**Thickness of a film with (110) faces needed for a chosen minimum direct gap in AlAgTe2 (I-42d)**

At what thickness of a film with (110) faces does the minimum direct gap of AlAgTe2 (I-42d) reach 1.461 eV, within 0.020 eV? Calculations with PBEsol in VASP 6.6.1 were used to find out. Be aware that the structures were not relaxed with the same method. The relaxation was done earlier with LDA. Calculations are available only at the following settings: 6.6, 8.8, 11 and 13.2 Å.

The search begins at 6.6 Å, which gives 0.649 eV.

The first run sat at one end of the available settings and its value came out too low. That leaves only the settings on one side, so the next run uses 8.8 Å, which gives 1.456 eV. The search is finished: the result lies within the tolerance, reached in two runs.